## Finding a crystal with a chosen longitudinal speed of sound among crystals of space group C2

We have 13 crystals of space group C2 and want the one whose longitudinal speed of sound is 5.793 km/s, give or take 0.070 km/s. Each candidate is calculated separately with PBEsol in the unnamed plane-wave code. The mean atomic mass is already known for every candidate, as listed below.

| candidate | mean atomic mass (u) |
|---|---|
| NaLi3Nb4O12 | 30.37 |
| La2TaNbS8 | 67.35 |
| BeCu2GeTe2Se2 | 77.73 |
| Si5Ge6Sn | 57.91 |
| Li2Ga2Se3S | 52.79 |
| Al4GaInAs2P4 | 47.18 |
| Al2Ag2SeS3 | 55.61 |
| ZnCu2SiSe2S2 | 55.33 |
| MgZnSi2Sb2As2 | 67.40 |
| Zn2Ge2Sb3P | 84.03 |
| Lu4SO5 | 81.19 |
| Al2Cu2SeS3 | 44.53 |
| Al2Au2SeS3 | 77.88 |

Looking at earlier results for crystals of space group C2, the ones with a higher mean atomic mass mostly show a lower longitudinal speed of sound, so the mean atomic mass serves as a guide in the choice.

The calculation for La2TaNbS8, the first candidate, gives 4.751 km/s. The result is below the target, so I moved to a crystal with a lower mean atomic mass, namely Al2Cu2SeS3 (44.53 u). That gives 5.796 km/s. So this crystal is the one, found after two runs.